Among 8 crystals that contain mercury, a crystal with a Young's modulus of 38.9 GPa is sought, within a tolerance of 2.0 GPa. Each candidate is calculated in turn, with PBEsol in VASP 6.6.1. The table below lists the mean nearest-neighbour distance of the candidates, taken from previous calculations.

```
candidate,structure,mean nearest-neighbour distance (Å)
MgHgSe2,P-4m2,2.59
CdHg4S5,Imm2,2.54
ZnCdHgSe3,P3m1,2.55
CsHgSb,P6_3/mmc,3.21
MgHg2Te3,P3m1,2.81
BeHgS2,P6_3mc,2.20
Mg2ZnHgTe2S2,Fmm2,2.49
MgHgO2,R-3m,2.02
```

For crystals that contain mercury, previous results indicate that the Young's modulus is mostly lower when the mean nearest-neighbour distance is larger. This is used to order the candidates. The search began with MgHgO2. Its Young's modulus came out as 77.4 GPa. The value lies above the target. The next calculation was for MgHg2Te3, which has a larger mean nearest-neighbour distance (2.81 Å), and the result was 34.1 GPa. A linear estimate from the last two results placed the target at a mean nearest-neighbour distance of about 2.72 Å. The nearest candidate left was MgHgSe2 (2.59 Å), which gave 39.4 GPa. This identifies the crystal in question, and no further candidates were examined.